## Search over biaxial strain in the (0001) plane for a chosen mean nearest-neighbour distance in In2AsP (R3m)

For In2AsP (R3m), the biaxial strain in the (0001) plane giving a mean nearest-neighbour distance of 2.5931 Å within 0.0030 Å is sought by calculation (PBEsol, VASP). Available settings for the runs: -3, -1.5, 0, +1.5 and +3 %. No other values can be run.

Initial setting 0 %. Result: 2.5731 Å. So far the value is too low. The next run uses +1.5 %, chosen because stretching a crystal usually moves its atoms apart. It gives 2.5863 Å. Right direction, too short a step. Run at +3 %: 2.5944 Å. The target was 2.5931 Å, and this result is within tolerance. Done.